Adjusting share of Ga replaced by In to reach a target lattice parameter b in AlGa3Sb4 (Amm2)

For AlGa3Sb4 (Amm2), the share of Ga replaced by In is sought at which the lattice parameter b equals 9.007 Å to within 0.020 Å. The lattice parameter b is calculated with LDA using VASP 6.6.1. It should be recorded that runs were possible at 0, 33.3, 50, 83.3 and 100 % and at no other settings.

The first run, at 50 %, gave 8.804 Å. The value falls short of the target, and one run alone does not indicate the direction. A second run at 83.3 % gave 8.943 Å.

The last two results, joined by a straight line, indicate roughly 99 %. At 100 %, the closest setting, the result was 9.013 Å. The result agrees with the target of 9.007 Å within the tolerance, so no further runs are needed. The search took three runs.

The following table lists the runs in the order of their execution.

| share replaced (%) | b (Å) |
|---|---|
| 50 | 8.804 |
| 83.3 | 8.943 |
| 100 | 9.013 |